Formation energy across crystals that contain germanium: search for a target value

This search looks for a crystal with a formation energy of -0.67 eV/atom, within 0.09 eV/atom, among 12 crystals that contain germanium. Each candidate in turn gets a PBE calculation in VASP.

The following table lists the volume per atom for each candidate, taken from earlier calculations.

| candidate | volume per atom (Å³) |
|---|---|
| Si3Ge4Sn (P-43m) | 23.7 |
| Li8TiGeO8 (Amm2) | 10.0 |
| Mg3GeO4 (Cmmm) | 10.7 |
| Hf2Si3Ge5 (R3m) | 24.3 |
| KCo4Ge2 (I4/mcm) | 15.4 |
| Ti2Ge (R-3m) | 18.3 |
| Si2GeCO8 (P3) | 14.1 |
| Pd4SiGe (Pmmn) | 14.9 |
| GeSn (P2) | 23.9 |
| La2Fe3Ge5 (Ibam) | 17.9 |
| Mn3FeGe4 (R3) | 13.3 |
| HfCoGe (Pnma) | 15.2 |

Among crystals that contain germanium, a larger volume per atom mostly goes with a higher formation energy, according to earlier results. The search uses this to choose among the candidates.

For the first candidate, Ti2Ge, the calculation yields a formation energy of -0.13 eV/atom. The result lies above the target. We move to a smaller volume per atom and take KCo4Ge2 (15.4 Å³), which yields 0.08 eV/atom. Contrary to the rule of thumb, KCo4Ge2 lands further from the target, which shows that the volume per atom is not the only factor. We continue. To bring the result down toward the target, we choose a smaller volume per atom: Mg3GeO4 with 10.7 Å³, giving -2.13 eV/atom. A linear estimate from the last two results points to a volume per atom near 13.8 Å³. The closest remaining candidate is Si2GeCO8, at 14.1 Å³, and it yields -1.98 eV/atom. To bring the result up toward the target, we choose a larger volume per atom: HfCoGe with 15.2 Å³, giving -0.67 eV/atom. That identifies the crystal in question, which ends the search after five runs.